Using the unnamed code with PBE, candidates from 15 crystals that contain tin are calculated one by one until one has a mean nearest-neighbour distance of 1.9034 Å within 0.0400 Å.

Each candidate's mean atomic mass is known in advance and listed below.

```
candidate    structure  mean atomic mass (u)
Ti3Sn3N8           P-6                  43.7
MgSnBi2O6           Cm                  65.7
ZnSnP2           P-4m2                  61.5
Si6SnC7            R3m                  26.5
Cu5Sn3           P-6m2                  84.2
K2SnPbBr6       P4/mmm                  88.4
SiGeSn4C4          I-4                  62.4
GeSn14C          F-43m                 109.2
Ba4Zr5SnO15       Cmmm                  54.6
Hf3SnO8          P-4m2                  65.2
SrSnB2O6           R-3                  32.4
SiSn2Pb5           R3m                 162.7
SrCaSn2O6        I-42m                  46.1
SrSn2PbO6       Pmn2_1                  62.8
MnFe5Ge2Sn2         Cm                  71.7
```

Among crystals that contain tin, earlier results show that a higher mean atomic mass mostly goes with a larger mean nearest-neighbour distance, and the choice follows this. First up: Cu5Sn3, with a mean nearest-neighbour distance of 2.6157 Å. Too high. Turning to a lower mean atomic mass, the next candidate is Si6SnC7 (26.5 u), which gives 1.9060 Å. The search ends here, after two runs: this crystal meets the target, 1.9034 Å.